# Screening crystals of space group I4_1/a by elastic constant C13

This search goes through 12 crystals of space group I4_1/a to find one with an elastic constant C13 of 43 GPa within 4 GPa. Candidates are calculated one by one using PET-OMAD-S in UPET.

The table below lists the mean nearest-neighbour distance of each candidate, taken from earlier calculations.

```
candidate  mean nearest-neighbour distance (Å)
ZrSiO4                                    1.74
YAsO4                                     1.83
BaWO4                                     1.95
WPbO4                                     1.93
ZrHfO4                                    2.05
CaWO4                                     1.90
WPbS4                                     2.33
NaReO4                                    1.87
VAlO4                                     1.74
WAsSe4                                    2.58
SrWO4                                     1.92
SnSiO4                                    1.73
```

For crystals of space group I4_1/a, earlier results suggest that the mean nearest-neighbour distance and the elastic constant C13 move in opposite directions: a larger mean nearest-neighbour distance mostly means a lower elastic constant C13. The choice of candidate follows this rule.

The first candidate is CaWO4, and its elastic constant C13 comes out as 48 GPa. We are above the target. The next crystal, SrWO4, has a larger mean nearest-neighbour distance (1.92 Å) and gives 43 GPa. This is the one we were looking for, found after two runs.